### How to find the biaxial strain in the (10-10) plane that gives PtS2 (CdI2 type) a wanted maximum zone-centre phonon frequency without LO shift

At which biaxial strain in the (10-10) plane does the maximum zone-centre phonon frequency without LO shift of PtS2 (CdI2 type) reach 311 cm⁻¹, within 1 cm⁻¹? We answer this with calculations using rVV10 in VASP. Runs are available at -3, -1.5, 0, +1.5 and +3 % and at no other settings.

To begin, we try 0 %. The result is 318 cm⁻¹.

That is too high. With one run we cannot yet tell which way to go, so we try +3 % next and get 311 cm⁻¹. This is within the tolerance of the target, so the search ends here after two runs.